The task is to find the share of N replaced by C at which ZrHf5N6 (C2/m) has a mean nearest-neighbour distance of 2.2602 Å, within 0.0030 Å. The calculations are carried out with PBEsol in SIESTA 5.4.2. The set of available settings is limited to 0, 33.3, 50, 83.3 and 100 %.

We start at 50 %, which gives 2.2709 Å. This lies above the target, and one point alone does not tell us which way to move. At 83.3 % we obtain 2.2885 Å.

A linear estimate from the last two runs puts the target at about 30 %. The nearest setting we can use is 33.3 %, giving 2.2543 Å. No available setting meets the target. The results for the neighbouring settings 33.3 % and 50 % bracket 2.2602 Å, yet both lie outside the tolerance. The best we can do is 33.3 %, which gives 2.2543 Å, and linear interpolation puts the target at roughly 39 %.